The aim here is to find the biaxial strain in the (0001) plane at which Sn2SeS3 (P3m1) has an in-plane stress of -1.56 GPa, give or take 0.20 GPa. Each run uses PET-MAD-S 1.6+D3(BJ) in UPET 0.3.1. For this, the options are -1, -0.5, +0.5 and +1 %, with nothing outside that list.

We start at +0.5 %, which gives 0.71 GPa. -0.5 % comes next, because the value is too high and more stretching needs more tensile stress. This run gives -0.79 GPa. Using a straight line through the two latest runs, the estimate is about -1.01 %. The nearest setting available is -1 %. Result: -1.61 GPa. That is within tolerance of the target, so the search stops here after three runs.